Which of 12 crystals of space group P-43m reaches a band gap of 1.662 eV, within 0.070 eV? We answer by computing candidates in turn with AM05 in Elk 10.4.9. Before computing these properties, we relaxed each structure with PBE. The table below lists the known mean atomic mass of each candidate.

\begin{tabular}{lr}
\hline
candidate & mean atomic mass (u) \\
\hline
In4As3P & 89.38 \\
Mg3ZnSe4 & 56.77 \\
ZnCd3Se4 & 89.81 \\
ZnCd3S4 & 66.36 \\
GaIn3As4 & 89.23 \\
Hg4Te3Se & 158.02 \\
ZnCd3Te4 & 114.13 \\
Si7Ge & 33.65 \\
In4Sb3P & 106.94 \\
SiSn3C4 & 54.03 \\
Si3SnC4 & 31.38 \\
GePb7 & 190.38 \\
\hline
\end{tabular}

Among crystals of space group P-43m, those with a higher mean atomic mass mostly have a smaller band gap, according to earlier results. The search uses this trend.

Our first candidate, ZnCd3Se4, yields 0.583 eV.

Since the value is below the target, we try Si3SnC4, with a lower mean atomic mass of 31.38 u. This gives 1.685 eV.

It matches 1.662 eV within the tolerance. The search ends after two runs.